The density of 11 crystals that contain hafnium is calculated one by one with PBEsol in VASP until one comes to 8.849 g/cm³ within 0.200 g/cm³. Candidates listed with their known mean atomic mass:

| candidate | structure | mean atomic mass (u) |
|---|---|---|
| MgHfO3 | R32 | 50.16 |
| Zr2HfN3 | Cmcm | 67.16 |
| Hf3V2N5 | Immm | 70.74 |
| Ce3HfO8 | Pm-3m | 60.57 |
| Zr5HfCN5 | P3m1 | 59.72 |
| Hf2TaNbC4 | C2/m | 84.86 |
| CaLiHfNbO6 | F-43m | 41.44 |
| CaHfNi10 | P6/mmm | 67.12 |
| BaSrHf2O6 | R3m | 67.79 |
| Hf3TiO8 | P2/m | 59.28 |
| HfTiWN3 | P3m1 | 75.37 |

Earlier results for crystals that contain hafnium show that those with a higher mean atomic mass mostly have a higher density. This trend guides the choice of candidates, and it applies only to crystals that contain hafnium.

MgHfO3 comes first and gives 7.339 g/cm³. This is too low, so a crystal with a higher mean atomic mass is next: Hf3TiO8, with 59.28 u. It gives 8.317 g/cm³. Drawing a straight line through the last two results gives a mean atomic mass near 64.24 u. CaHfNi10, with 67.12 u, is the closest left and gives 8.851 g/cm³. The value lies within the tolerance, so this crystal is the answer to the search.